At which pressure does the lattice parameter a of Y2GaIn2As (Amm2) reach 5.9969 Å, within 0.0010 Å? We answer this with PBE calculations in GPAW 26.7.0. The setting must come from the list 0, 0.5, 1 and 1.5 GPa, as these are the only values at which a run is possible.

A first calculation at 0 GPa returns 6.0169 Å. The value so far is too high. Since pressure usually shortens the lattice parameters, the next run moves to 0.5 GPa, which gives 6.0069 Å. From a linear estimate through the last two points, the target lies at about 1.00 GPa. At 1 GPa, the closest available setting, the calculation gives 5.9969 Å. Here the result reaches the target of 5.9969 Å within the tolerance, and the search ends.

The runs discussed so far are summarised in the following table, in chronological order.

\begin{tabular}{lr}
\hline
pressure (GPa) & a (Å) \\
\hline
0 & 6.0169 \\
0.5 & 6.0069 \\
1 & 5.9969 \\
\hline
\end{tabular}